From a set of 10 films with (100) faces, a crystal with a minimum direct gap of 5.7 eV (tolerance 0.1 eV) is sought. The calculations are carried out with PBEsol in GPAW, for one candidate at a time.

For each candidate, the mean nearest-neighbour distance is available from earlier work and appears in the table below.

| candidate | crystal structure | film | mean nearest-neighbour distance (Å) |
|---|---|---|---|
| BaCaZr2O6(100) | Imm2 | 5.8 Å | 2.07 |
| HfO2(100) | – | 7 Å, O at the surface | 2.02 |
| GaInSe2(100) | Pmn2_1 | 4.0 Å | 2.54 |
| SiO2(100) | Pna2_1 | 5.1 Å | 1.63 |
| CdPbSe2(100) | Pmn2_1 | 8.1 Å | 2.65 |
| LaNbSi2O8(100) | I-4m2 | 6.9 Å | 1.74 |
| TeSe(100) | C2 | 22.3 Å | 2.61 |
| AlIn2As3(100) | I-4m2 | 10.5 Å | 2.54 |
| Ga2SeS(100) | Pmn2_1 | 5.6 Å | 2.33 |
| KC(100) | Immm | 7.0 Å | 2.09 |

Previous results for films with (100) faces suggest that the minimum direct gap is mostly smaller when the mean nearest-neighbour distance is larger, and the candidates are chosen accordingly.

1. HfO2(100) is taken as the starting candidate, and its minimum direct gap is found to be 3.7 eV.
2. Too low. The search turns to SiO2(100), whose mean nearest-neighbour distance of 1.63 Å is smaller, and finds 5.7 eV.

With this result inside the tolerance, the crystal sought has been found after two runs.